We sought the strain along [100] under uniaxial stress at which the uniaxial stress of BaH2 (Pnma) reaches -0.67 GPa within 0.07 GPa, using PBEsol calculations in VASP. Calculations are available only at the following settings: -2.4, -1.2, +1.2 and +2.4 %.

An initial calculation at -1.2 % yields -0.35 GPa. Because more stretching needs more tensile stress, a value that is too high indicates on which side the target lies. The next run was therefore made at -2.4 % and yielded -0.62 GPa. With the target of -0.67 GPa reproduced within the tolerance, the search is complete.